The aim was to find the biaxial strain in the (0001) plane at which the volume per atom of NbVSiC (R3m) reached 12.853 Å³, within 0.010 Å³. Calculations with PBE in VASP 6.6.1 were used. Runs were possible only at -1.5, -1, -0.5 and 0 %.

At 0 %, the first run gave 12.978 Å³. It is known that stretching a crystal usually gives it more volume. Because the current value was too high, -1 % was chosen next. It gave 12.851 Å³. The result fell inside the tolerance, so no further runs were made. The search took two runs.